For In2SeS (R3m), the band gap depends on the number of layers. Runs with LDA in GPAW are used to find where it equals 1.63 eV, within 0.05 eV. A separate relaxation with PBE+D3(BJ) supplied the crystal structures. Only the settings 1, 2, 3 and 4 layers can be computed.

Starting at 3 layers, we obtain 0.76 eV.

With the value below the target, a probe at 2 layers follows. It returns 1.03 eV.

The value moved toward the target without reaching it. We therefore go on to 1 layer, which yields 1.61 eV.

This meets the target of 1.63 eV within the tolerance. The search stops after three runs.